Among 15 crystals of space group Pmn2_1, one with a longitudinal speed of sound of 7.10 km/s, within 0.30 km/s, was sought. Each candidate was calculated in turn with PBEsol in VASP. The table below gives the known mean atomic mass of each candidate.

```
candidate   mean atomic mass (u)
AlInAs2                       73
Ga2AsCl                       62
In2AsP                        84
AlInS2                        51
NiRuSiGe                      65
AlHO2                         15
GaHO2                         26
HfGeO4                        53
AlGa2SbAs2                    73
InHO2                         37
GaInTeS                       86
TiSiO4                        23
Al2SbAs                       63
LiBiTeSe                     106
Ga2AsBr                       74
```

Among crystals of space group Pmn2_1, a higher mean atomic mass mostly went with a lower longitudinal speed of sound in earlier results, and the search made use of this.

1. The first calculation, for In2AsP, gave a longitudinal speed of sound of 4.32 km/s.
2. This was too low, so a crystal with a lower mean atomic mass came next: HfGeO4, with a mean atomic mass of 53 u. It gave 6.89 km/s.

The search ended here, since this crystal was the one being looked for.